### Finding the biaxial strain in the (0001) plane that gives VSeS (P-6m2) the wanted density of states near the Fermi level

The density of states near the Fermi level of VSeS (P-6m2) depends on the biaxial strain in the (0001) plane. Target: 0.54 states/eV per atom, tolerance 0.01 states/eV per atom. Each run is a PBE+D3(BJ) calculation in GPAW 26.7.0. The run grid is fixed at -2, -1, 0, +1 and +2 %. Points between these settings cannot be run.

Run 1 at 0 % gives 0.49 states/eV per atom. Below target. We try -1 % to learn which way to move. It gives 0.54 states/eV per atom. The result is close enough to 0.54 states/eV per atom. The search ends here, after two runs.